# Finding a wanted band gap among crystals of space group P-4m2

Among 13 crystals of space group P-4m2, I wanted to find one with a band gap of 2.2 eV, allowing 0.1 eV. Rather than calculating all of them, I computed the band gap with PBE in ABINIT 10.8.3 for one candidate after another. I begin with the formation energy of the candidates, known from earlier calculations and given in the table below.

\begin{tabular}{lr}
\hline
candidate & formation energy (eV/atom) \\
\hline
HfTiO4 & -3.123 \\
Ti2PdPtSiGe & -0.769 \\
Ba2Zr2N3F3 & -2.279 \\
ZrTiO4 & -3.090 \\
Rb3K3Ag2O2 & -0.550 \\
In2PN & 0.082 \\
Ba2Ti2N3F3 & -2.221 \\
InAlN2 & -0.572 \\
Ga4BiAs3 & -0.221 \\
MgZnO2 & -2.002 \\
ScZnInC2 & 0.501 \\
Zr3HfO8 & -3.372 \\
Ba2Hf2N3F3 & -2.308 \\
\hline
\end{tabular}

For crystals of space group P-4m2, previous results indicate that the band gap is mostly smaller when the formation energy is higher. This tells me which candidate to take next.

I began with Ti2PdPtSiGe, for which the band gap comes out as 0.8 eV. Too low. The next choice is therefore Ba2Hf2N3F3, with a lower formation energy of -2.308 eV/atom. Its result is 2.2 eV. With this, I have found the crystal sought. The search took two runs.